For SiO2 (rutile), the volume per atom depends on the biaxial strain in the (001) plane. The aim is to find the setting that gives 7.798 Å³ within a tolerance of 0.020 Å³, and PBE calculations in VASP 6.6.1 are used for this. Calculations can be carried out at the following settings only: -2, -1, 0, +1 and +2 %.

A first run is made at +2 %, and a value of 8.290 Å³ is obtained. The next setting is fixed by the observation that stretching a crystal usually gives it more volume. As the present value is too high, the run is made at 0 %. It gives 8.046 Å³. A straight-line estimate from the last two runs gives approximately -2.0 %. The nearest possible setting, -2 %, is taken, and a value of 7.811 Å³ results. The result agrees with the target within the tolerance, so the search is stopped after three runs.